The share of Zn replaced by Mg is sought at which the static permittivity of Zn2TeSe (I-42d) comes to 7.8, to within 0.1. Runs use PBEsol with the unnamed plane-wave code. The answer is limited to the computed settings, which are 25, 50, 75 and 100 %.

First run: 75 %, giving 8.5. Above target, direction unknown: a run at 100 % gives 7.8. The result meets the target of 7.8 within the tolerance. The search is complete.